The question was which of 10 crystals that contain oxygen came to a density of 6.89 g/cm³, within 0.09 g/cm³. Candidates were calculated one after the other with PBE+D3(BJ) in CP2K 2026.2.

The table gives the known mean atomic mass of every candidate.

\begin{tabular}{lrr}
\hline
candidate & structure & mean atomic mass (u) \\
\hline
In2O3 & Ia-3 & 55.53 \\
Mg2Sn3O5 & I-4m2 & 48.47 \\
Ag2GeO3 & Cmc2\_1 & 56.06 \\
ZnCdSn2O6 & R3 & 51.12 \\
Cs2ZnSeSO6 & R3m & 48.93 \\
Sr2SnPbO6 & C2/m & 59.71 \\
As2O3 & P-3m1 & 39.57 \\
AlGaCO & Pm & 31.18 \\
LaCuSeO & P4/nmm & 74.36 \\
AgO2 & Cmcm & 46.62 \\
\hline
\end{tabular}

For crystals that contain oxygen, earlier results showed mean atomic mass and density rising together: where the mean atomic mass was higher, the density was mostly higher as well. The candidates were chosen accordingly. A first calculation on ZnCdSn2O6 gave a density of 6.73 g/cm³. The last result was below the target. Next was In2O3, chosen for its higher mean atomic mass of 55.53 u, and it gave 6.78 g/cm³. Too low, so a crystal with a higher mean atomic mass was taken next: Ag2GeO3 (mean atomic mass 56.06 u). It gave 6.47 g/cm³. For Ag2GeO3, the result moved away from the target, against the expected trend. The mean atomic mass alone did not settle it. The search was continued. To bring the value up toward the target, a higher mean atomic mass was tried: Sr2SnPbO6, at 59.71 u, which gave 6.85 g/cm³. That matched the target of 6.89 g/cm³ within the tolerance, and the search among crystals stopped here.